## Searching crystals that contain sulfur for a target degree of spin polarisation near the Fermi level

Target: a degree of spin polarisation near the Fermi level of 55 % ± 3 %, among 14 crystals that contain sulfur. Each degree of spin polarisation near the Fermi level is calculated individually with PBE in SIESTA 5.4.2.

The mean atomic mass of each candidate is already known:

| candidate | structure | mean atomic mass (u) |
|---|---|---|
| BaVSO2 | Pmm2 | 50 |
| Fe3GeS4O | P-6m2 | 43 |
| BaCoS2 | P4/nmm | 65 |
| MnCu2SnS4 | I-42m | 54 |
| HfMoS4 | P-4m2 | 67 |
| CaFeSO | Cmcm | 36 |
| Sr2RhS2O2 | Imm2 | 53 |
| NaVS2 | R3m | 35 |
| Hf2TiS6 | Immm | 66 |
| Li2TiNiS4 | P2/m | 31 |
| LaVSO2 | P4/mmm | 51 |
| LaFeSO2 | P4/mmm | 52 |
| FeAgSO | R3m | 53 |
| NaVS2 | R-3m | 35 |

For crystals that contain sulfur, earlier results link a higher mean atomic mass to a lower degree of spin polarisation near the Fermi level in most cases. This trend guides which candidate is tried next.

The search begins with Fe3GeS4O, whose degree of spin polarisation near the Fermi level is 62 %. Too high. The next candidate, BaVSO2, has a higher mean atomic mass of 50 u and gives 84 %. This runs against the rule of thumb. The result for BaVSO2 lies further from the target, so the mean atomic mass does not tell the whole story. Since the value is too high, we choose BaCoS2, whose mean atomic mass is higher at 65 u. The result is 21 %. A linear estimate from the last two results points to a mean atomic mass near 57 u. The closest remaining candidate is MnCu2SnS4, at 54 u, with a result of 19 %. MnCu2SnS4 goes against the rule of thumb: its result is further from the target, so other factors besides the mean atomic mass matter. Since the value is too low, we choose LaVSO2, whose mean atomic mass is lower at 51 u. The result is 62 %. A straight line through the last two results puts the target at a mean atomic mass of about 51 u. Of the remaining candidates, LaFeSO2 comes nearest (52 u) and gives 56 %. This is the crystal the search was looking for.